Using Quantum ESPRESSO with PBE, we search for the share of Cd replaced by Mg at which the lattice parameter c of ZnCdO2 (P3m1) equals 5.39 Å to within 0.03 Å. Keep in mind that runs are possible at 0, 33.3, 66.7 and 100 % and at no other settings.

At 0 %, the first calculation yields 5.69 Å. Too high at the first, end-of-range setting. That leaves settings on one side only. The next, 33.3 %, gives 5.48 Å.

We moved in the right direction but did not go far enough. The next run is at 100 %, further on, and gives 5.20 Å. A straight line through the last two runs reaches the target at about 55 %. The nearest setting available is 66.7 %, which gives 5.31 Å. At this point the search stops. The results for 33.3 % and 66.7 %, two adjacent settings, enclose the target of 5.39 Å, but neither is within the tolerance, and no setting lies between them. Of the two, 66.7 % comes closest with 5.31 Å. Interpolating linearly, one would expect the target near 51 %.

For reference, here are all of these runs again, in the order in which they were made.

| share replaced (%) | c (Å) |
|---|---|
| 0 | 5.69 |
| 33.3 | 5.48 |
| 100 | 5.20 |
| 66.7 | 5.31 |